At which strain along [010] under uniaxial stress does the volume per atom of Si11Ge (Pmm2) reach 20.17 Å³, within 0.02 Å³? This is answered by calculations with LDA in VASP. Calculations are available only at the following settings: 0, +1, +2 and +3 %.

A first calculation at +2 % gives 20.21 Å³. The value so far is too high. Since stretching a crystal usually gives it more volume, the next setting is 0 %, which gives 19.99 Å³. The results at 0 % and +2 % bracket the target. A run at +1 %, between them, gives 20.10 Å³. The target of 20.17 Å³ falls between the results of two adjacent settings, +1 % and +2 %. Both miss the tolerance. The nearer result belongs to +2 % and is 20.21 Å³. On a straight line between the two results, the target is reached at about +1.6 %.

The table below lists all runs described above, in the order in which they were made.

| strain (%) | volume per atom (Å³) |
|---|---|
| 2 | 20.21 |
| 0 | 19.99 |
| 1 | 20.10 |